Selecting from crystals of four elements by mean nearest-neighbour distance

Target: a mean nearest-neighbour distance of 2.77 Å within 0.04 Å, among 13 crystals of four elements. Each candidate is calculated in turn with PBE+D4 in VASP.

Already known mean atomic mass per candidate:

\begin{tabular}{lr}
\hline
candidate & mean atomic mass (u) \\
\hline
LiHgB2C2 (P-3m1) & 42 \\
Ga3InTe2Se2 (P3m1) & 92 \\
GaAgTeSe (P4/mmm) & 96 \\
AlGa4SbAs4 (Imm2) & 73 \\
Ga2In2SbP3 (Amm2) & 73 \\
BiSb5Te5Se (P3m1) & 128 \\
GaInCu2O4 (P-3m1) & 47 \\
AlGaSbAs (P3m1) & 73 \\
LaAl2BiO6 (R32) & 50 \\
InCuAgAu (P4/mmm) & 121 \\
ZnHgTeS (P3m1) & 106 \\
Zn2Cd2SeS3 (P3m1) & 66 \\
Al2Ga2AsP3 (Fmm2) & 45 \\
\hline
\end{tabular}

The search is guided by earlier results for crystals of four elements: where the mean atomic mass is higher, the mean nearest-neighbour distance is mostly larger as well.

1. First candidate: Ga2In2SbP3, 2.46 Å.
2. Since the target is undershot, the next candidate is GaAgTeSe, whose mean atomic mass is higher at 96 u, and it returns 2.80 Å.

Match found after two runs: this crystal meets 2.77 Å within tolerance.